Our task concerns TiCoSb (half-Heusler). We look for the share of Sb replaced by As at which its density is 7.123 g/cm³, within 0.030 g/cm³. The calculations use PBE and run in the unnamed plane-wave code. Only the following settings can be chosen for a run: 0, 25, 50, 75 and 100 %.

At 100 %, the first calculation yields 6.845 g/cm³. A result that is too low at the outermost setting leaves only one direction open. The subsequent run therefore used 75 %, for which the value was 6.994 g/cm³. Draw a straight line through the last two runs. It reaches the target at about 53 %. The nearest available setting is 50 %, which gives 7.141 g/cm³. This result is within the tolerance. No more runs are needed.